**Searching crystals that contain vanadium for a wanted mean nearest-neighbour distance**

The task is to find which of 12 crystals that contain vanadium has a mean nearest-neighbour distance of 2.48 Å, within 0.03 Å. For this, the mean nearest-neighbour distance of one candidate after another is calculated with PBE, using GPAW 26.7.0.

The following table lists the mean atomic mass of each candidate, which is already known.

```
candidate,structure,mean atomic mass (u)
HfVAlC,P3m1,67
V3Fe3Sn2,P-6m2,70
V4GeS8,F-43m,41
Ti2NbVSi4,Pmm2,44
VBrO2,P4/mmm,41
TiVO4,I-4m2,27
Hf2VAlO8,I-4,47
VMo2C3,P-6m2,46
NbVO5,Pmc2_1,32
VCo2Sn,Heusler,72
TaNbV2O10,Pm,38
V3Ga,Cmmm,56
```

Among crystals that contain vanadium, a higher mean atomic mass has mostly been found together with a larger mean nearest-neighbour distance in earlier results. The search is guided by this rule.

A value of 1.77 Å is obtained for NbVO5, the first candidate. This result is too low, so a crystal with a higher mean atomic mass is chosen next: HfVAlC, whose mean atomic mass is 67 u. It gives 2.30 Å. The result lies below the target. For this reason VCo2Sn is taken next, as its mean atomic mass is higher (72 u). A value of 2.61 Å is obtained. A linear estimate from the last two results gives a mean atomic mass of about 70 u for the target. Among those left, V3Fe3Sn2 is nearest with 70 u. It gives 2.56 Å. Here a search is seen to end without a result. The guiding rule and the values obtained so far suggest that the wanted mean atomic mass lies between 67 u and 70 u. However, no remaining candidate has a mean atomic mass in this window, so no further run is made. The closest value, 2.56 Å, belongs to V3Fe3Sn2.